For TiPtGe (half-Heusler), the mean nearest-neighbour distance is to be brought to 2.5467 Å within 0.0030 Å by choosing the pressure. Runs use r2SCAN+SOC in VASP. No setting other than 0, 3, 6 and 12 GPa can be run.

A first run is made at 0 GPa. It gives 2.5751 Å. The value so far is too high. Since pressure usually brings the atoms closer together, the next setting is 3 GPa, on the side this points to. It gives 2.5605 Å. A straight line through the two latest points meets the target at roughly 5.8 GPa. Next is 6 GPa, the nearest available, giving 2.5471 Å. That meets the target of 2.5467 Å within the tolerance, so no further runs are needed.